Search over pressure for a chosen lattice parameter c of GaBPN (P3m1)

The task is to find the pressure at which the lattice parameter c of GaBPN (P3m1) reaches 8.550 Å, within 0.030 Å. Calculations with r2SCAN+rVV10 in VASP 6.6.1 answer this. Calculations are available only at 0, 2, 4 and 6 GPa.

At 0 GPa, the first run gives 9.190 Å. A result that is too high calls for a change of setting. The change is chosen because pressure usually shortens the lattice parameters. 2 GPa is taken next. It yields 8.892 Å.

By a straight line through the last two results, the target lies at about 4.3 GPa. Of the available settings, 4 GPa is nearest. It yields 8.691 Å. A linear estimate from the last two runs puts the target near 5.4 GPa. The closest setting that can be used is 6 GPa. The run there gives 8.540 Å. This value is close enough to the target. The search is complete.